For Fe2BiP (P-6m2), we look for the pressure giving a Fermi velocity of 2.258 ×10⁵ m/s, accepting results within 0.010 ×10⁵ m/s. The calculations use PBE in GPAW 26.7.0. The workflow supports runs at the following settings only: 0, 2.5, 5 and 7.5 GPa.

We start at 5 GPa, which gives 2.208 ×10⁵ m/s.

Too low. A single run cannot indicate the direction of change, so we try 2.5 GPa next, which gives 2.135 ×10⁵ m/s.

A straight line through the last two runs reaches the target at about 6.7 GPa. The nearest available setting is 7.5 GPa, which gives 2.265 ×10⁵ m/s.

The result is close enough to 2.258 ×10⁵ m/s, and the search stops here after three runs.